**Target minimum direct gap: candidates among crystals that contain magnesium**

The aim is to find, among 9 crystals that contain magnesium, one with a minimum direct gap of 6.354 eV to within 0.090 eV. Each candidate is calculated in turn with LDA in Quantum ESPRESSO. Below is the volume per atom of each candidate, as obtained in earlier calculations.

| candidate | structure | volume per atom (Å³) |
|---|---|---|
| MgSe | rock salt | 19.602 |
| MgBe2As2 | P-3m1 | 15.261 |
| Mg3SeS2 | P-3m1 | 17.759 |
| MgCd3Te4 | P-4m2 | 32.764 |
| MgGeP2 | I-42d | 21.404 |
| MgTe | wurtzite | 32.297 |
| MgSiO3 | Pnma | 7.971 |
| Mg3ZnO4 | R-3m | 9.099 |
| MgZnO2 | P-6m2 | 10.778 |

Among crystals that contain magnesium, a larger volume per atom has mostly gone with a smaller minimum direct gap in earlier results, and the search uses this as a guide.

1. The first result, for MgSe, is 2.595 eV.
2. Since the value is below the target, we turn to MgSiO3, with a smaller volume per atom of 7.971 Å³. It returns 6.318 eV.

The result is close enough to 6.354 eV, and this crystal completes the search.